Locating the share of Si replaced by Ge at which WSi2 (I4/mmm) attains a required shear modulus

The aim here is to find the share of Si replaced by Ge for which WSi2 (I4/mmm) has a shear modulus of 209 GPa, to within 3 GPa. Calculations were carried out with the unnamed code at the r2SCAN level. Runs are available at 0, 25, 50, 75 and 100 % and at no other settings.

At 75 %, the calculated value is 170 GPa. The result is under the target. A second calculation at 50 %, performed to find out which direction to follow, gives 183 GPa. The change is in the correct direction but too small. A run at 25 %, further along, gives 195 GPa. The previous step fell short of the target while moving the right way. The next setting, 0 %, gives 209 GPa. With the target of 209 GPa now matched within the tolerance, the search ends after four runs.